We're looking through 13 crystals that contain oxygen for a mean nearest-neighbour distance of 2.0101 Å, with a tolerance of 0.0200 Å. The mean nearest-neighbour distance of each candidate is calculated with LDA+U in the unnamed plane-wave code as we go.

What we have to start with is the mean atomic mass of each one:

| candidate | structure | mean atomic mass (u) |
|---|---|---|
| MgSn3O4 | P-1 | 55.55 |
| SrHfTiPbO6 | Pmmm | 61.72 |
| SrTiO3 | cubic perovskite | 36.70 |
| Al2CoO4 | spinel | 25.27 |
| La2MgHfO6 | R-3 | 57.66 |
| Sc2TaVO8 | I-4 | 37.48 |
| Ag2O | Pn-3m | 77.25 |
| SrCaHf2O6 | P4/mmm | 58.07 |
| SiGeN2O | P2_1 | 28.95 |
| Sc2InCu3O6 | C2/m | 40.95 |
| MgTiO3 | cubic perovskite | 24.03 |
| CsLiMoO4 | F-43m | 42.83 |
| ZrSiN2O | P2_1 | 32.66 |

Because earlier results for crystals that contain oxygen show a higher mean atomic mass mostly paired with a larger mean nearest-neighbour distance, the mean atomic mass guides which candidate to try.

1. First up is SrCaHf2O6, at 2.1934 Å.
2. The result exceeds the target, and the search turns to a lower mean atomic mass. The choice is Sc2TaVO8, at 37.48 u, which yields 1.8581 Å.
3. A straight line through the last two results puts the target at a mean atomic mass of about 46.81 u. Of the candidates left, CsLiMoO4 is nearest, at 42.83 u, and gives 2.0032 Å.

Here we have it: this crystal is the one we wanted.